### Selection of films with (11-20) faces by electron affinity

Which of 13 films with (11-20) faces has an electron affinity of 4.003 eV, to within 0.080 eV? To answer this, the electron affinity is calculated for individual candidates in turn, using LAK in VASP 6.6.1. Prior to these calculations, all structures were relaxed with PBEsol.

The following table summarises the band gap of the candidates, taken from earlier calculations.

| candidate | crystal structure | film | band gap (eV) |
|---|---|---|---|
| Y2ScAlO6(11-20) | P-6m2 | 3.5 Å | 3.940 |
| LiCoO2(11-20) | R-3m | 5.6 Å | 0.608 |
| In5SbAs4(11-20) | R3m | 8.7 Å | 1.254 |
| Ga4InP5(11-20) | R3m | 7.8 Å | 1.769 |
| Al5Sb3P2(11-20) | – | 11 Å, P at the surface | 1.804 |
| CsInO2(11-20) | P6_3/mmc | 5.1 Å | 2.067 |
| MgZnCd3Te5(11-20) | R3m | 4.5 Å | 2.548 |
| NaBiS2(11-20) | – | 8 Å, Bi at the surface | 2.210 |
| CaMgTe2(11-20) | P3m1 | 9.5 Å | 3.046 |
| ZnHg4Se5(11-20) | R3m | 8.5 Å | 1.113 |
| B3BiSbAs(11-20) | P3m1 | 7.3 Å | 0.508 |
| MgGeN2(11-20) | P3m1 | 9.6 Å | 1.387 |
| NaBeAs(11-20) | P6_3/mmc | 5.7 Å | 1.588 |

The selection relies on a trend seen in earlier results for films with (11-20) faces: those with a larger band gap mostly have a smaller electron affinity.

The first candidate is Y2ScAlO6(11-20), whose electron affinity comes out as 2.274 eV. To raise the result, the next crystal has a smaller band gap: Ga4InP5(11-20), at 1.769 eV. Its calculation gives 3.958 eV. The crystal sought has thus been found after two runs.